Calculations with PBEsol in Quantum ESPRESSO were used to establish the biaxial strain in the (0001) plane at which SrCa2As2 (P-3m1) attained an in-plane stress of 0.7 GPa, with a tolerance of 0.2 GPa. The grid of settings comprised -2.4, -1.2, +1.2 and +2.4 % only.

At -2.4 %, the initial calculation yielded -1.8 GPa. The run so far had given a value that was too low. The next setting, -1.2 %, was taken on the side indicated because more stretching needs more tensile stress. It yielded -0.9 GPa. A straight line through the last two runs reached the target at about +0.9 %. The nearest available setting was +1.2 %, which gave 0.8 GPa. This lay close enough to the target of 0.7 GPa, and the search stopped after three runs.